Let us find, among 11 crystals of space group P-43m, one whose minimum optical phonon frequency is 41.09 cm⁻¹ within 3.00 cm⁻¹. We calculate the candidates one by one with PBEsol in GPAW 26.7.0. Earlier calculations give the bulk modulus for each candidate, as listed here.

| candidate | bulk modulus (GPa) |
|---|---|
| Si3Sn5 | 55.3 |
| Ga3AlAs4 | 71.5 |
| Au4SO | 98.9 |
| Ge7Sn | 63.4 |
| Hg4TeSe3 | 49.0 |
| Si5Sn3 | 68.8 |
| Zn3CdO4 | 134.2 |
| TiSi3Ge4 | 73.5 |
| TaSi3Ge4 | 77.8 |
| Ge5C3 | 136.5 |
| Mg3Ag2Se4 | 50.6 |

This trend holds for crystals of space group P-43m in earlier results: a higher bulk modulus mostly comes with a higher minimum optical phonon frequency. It helps us decide which candidate to try.

1. First up is Ge7Sn, with a result of 59.40 cm⁻¹.
2. Too high a result points to a lower bulk modulus, and Hg4TeSe3, at 49.0 GPa, is calculated next, yielding 15.99 cm⁻¹.
3. Drawing a straight line through the last two points, we expect the target near a bulk modulus of 57.3 GPa. The closest candidate left is Si3Sn5, at 55.3 GPa. Its result is 48.76 cm⁻¹.
4. Using a linear estimate through the last two points, we aim for a bulk modulus of about 53.8 GPa. That leads us to Mg3Ag2Se4, with 50.6 GPa, and the result is 39.76 cm⁻¹.

So this crystal is the one we were looking for.